## Which of the crystals that contain selenium has the wanted effective electron mass

Which of these 11 crystals that contain selenium reaches an effective electron mass of 0.117 mₑ? A miss of up to 0.008 mₑ is allowed. We compute the effective electron mass of one candidate after another, using revPBE in GPAW 26.7.0. Structural relaxation was done first, with PBE, not with the method used for the values here. Each candidate's minimum direct gap is already known from earlier work. Here they are.

```
candidate	structure	minimum direct gap (eV)
Zn2Be2SeS3	P3m1	2.1
MgZn3SeS3	Pm	2.0
CaY2Se4	spinel	2.2
Mg3Zn2CdSe6	P3m1	1.3
Pb6TeSe5	P3m1	0.9
Zn2Cd2TeSe3	Pmm2	0.5
Zn6TeSe5	P3m1	0.5
CdPbSeS	P3m1	1.3
Zn2Cd2SeS3	P3m1	1.2
Zn3CdSe2S2	P3m1	0.8
Mg6TeSe5	P3m1	1.7
```

Earlier work on crystals that contain selenium helps here. In those crystals, the effective electron mass mostly rises as the minimum direct gap rises. So we pick candidates accordingly.

The first candidate is Pb6TeSe5. Its effective electron mass comes out at 0.230 mₑ.

Too high. The next candidate should have a smaller minimum direct gap. We take Zn2Cd2TeSe3 (0.5 eV), which gives 0.072 mₑ.

The result is below the target. We move to Zn3CdSe2S2, with a larger minimum direct gap of 0.8 eV. Its result is 0.119 mₑ.

That matches 0.117 mₑ. The search ends after three runs.